For Si3Ge4Sn2C (Imm2), the biaxial strain in the (001) plane is adjusted until the mean nearest-neighbour distance comes to 2.3438 Å, within 0.0010 Å. The mean nearest-neighbour distance is calculated with PET-OMAD-S in UPET 0.3.1. Runs are available only at -1, 0, +1 and +2 %.

The search starts at +2 %. The result is 2.3681 Å. So far the result is too high. Because stretching a crystal usually moves its atoms apart, the search moved to 0 %. That run gave 2.3518 Å. A straight line through the last two results meets the target near -1.0 %. The run at -1 % gives 2.3436 Å. This is within the tolerance of the target, so the search stops.